To find which of 9 crystals that contain oxygen reaches a shear modulus of 92 GPa (within 3 GPa), candidates were run one by one with r2SCAN in the unnamed plane-wave code.

Known values of the formation energy, from earlier calculations, are as follows.

```
candidate          formation energy (eV/atom)
MgZnIn4O8 (F-43m)                       -1.94
ZnO (wurtzite)                          -1.63
NaAuO (Cmme)                            -0.83
Sr2HfGeO6 (Fm-3m)                       -3.08
SiGe2SnO8 (Pm)                          -2.02
SrMnSeO6 (P312)                         -1.83
Ba2InOsO6 (Fm-3m)                       -2.22
Ca3SnO (Pm-3m)                          -1.81
HfO2 (rutile)                           -3.76
```

Earlier results for crystals that contain oxygen show that those with a higher formation energy mostly have a lower shear modulus. This guides the choice of candidates.

First up is SiGe2SnO8, at 143 GPa. Next, NaAuO, picked for its higher formation energy of -0.83 eV/atom because the last value was too high. It returns 6 GPa. The next choice follows a straight line through the last two results, which reaches the target at a formation energy near -1.58 eV/atom. Nearest remaining is ZnO (-1.63 eV/atom), with 42 GPa. With the result too low, the search moves to MgZnIn4O8, whose formation energy is -1.94 eV/atom, a lower value. It yields 65 GPa. Search status: closed without a match. Based on the results so far and the rule guiding the search, the wanted crystal should have a formation energy between -2.02 eV/atom and -1.94 eV/atom. None of the untried candidates falls in that range. The closest result was that of MgZnIn4O8, at 65 GPa.